## Which of the crystals of space group I4_1/a that contain oxygen has the wanted density

Using PBEsol in VASP 6.6.1, candidates from 13 crystals of space group I4_1/a that contain oxygen are calculated one after the other until one has a density within 0.200 g/cm³ of 7.709 g/cm³. For guidance, the table gives the known mean atomic mass of every candidate.

| candidate | mean atomic mass (u) |
|---|---|
| LaAsO4 | 46 |
| KIO4 | 38 |
| HfGeO4 | 53 |
| TaBiO4 | 76 |
| CaWO4 | 48 |
| InAsO4 | 42 |
| KClO4 | 23 |
| Mn2ZnO4 | 34 |
| CaMn2O4 | 31 |
| SrWO4 | 56 |
| CdNi2O4 | 42 |
| HfTiO4 | 48 |
| ZrSnO4 | 46 |

For crystals of space group I4_1/a that contain oxygen, past results show a higher mean atomic mass usually together with a higher density. Candidates are picked accordingly. A first calculation on CdNi2O4 returns 6.442 g/cm³. Below target, so the next pick is HfGeO4, whose mean atomic mass, 53 u, is higher. Result: 8.554 g/cm³. The result lies above the target, so the search moves to a lower mean atomic mass. HfTiO4, at 48 u, gives 7.705 g/cm³. That meets the target: HfTiO4 comes out at 7.705 g/cm³. Total: three runs.